### Dependence of the bulk modulus of CuRhO2 (R-3m) on share of Rh replaced by In

This section determines the share of Rh replaced by In at which the bulk modulus of CuRhO2 (R-3m) reaches 147.6 GPa, within 3.0 GPa, using PBEsol calculations in VASP. Runs can be carried out at 0, 33.3, 66.7 and 100 %, and at no other setting.

A first calculation at 0 % yields 186.6 GPa.

The value from the first run, made at the end of the available range, is too high. The search accordingly moves to the settings that remain on one side, beginning with 66.7 %, which gives 147.9 GPa. This satisfies the tolerance, which concludes the search.